Finding the strain along [001] under uniaxial stress that gives Si2C3 (I-4m2) the wanted volume per atom

The aim here is to find the strain along [001] under uniaxial stress at which Si2C3 (I-4m2) has a volume per atom of 9.30 Å³, within 0.01 Å³. The calculations use r2SCAN in VASP. Runs exist for -2.4, -1.2, 0, +1.2 and +2.4 % and for no other settings.

At 0 %, the first result is 9.42 Å³. The value so far is too high. Since stretching a crystal usually gives it more volume, the next setting to try is -2.4 %, which gives 9.30 Å³. This lands within the tolerance around the target of 9.30 Å³, so no further runs are needed.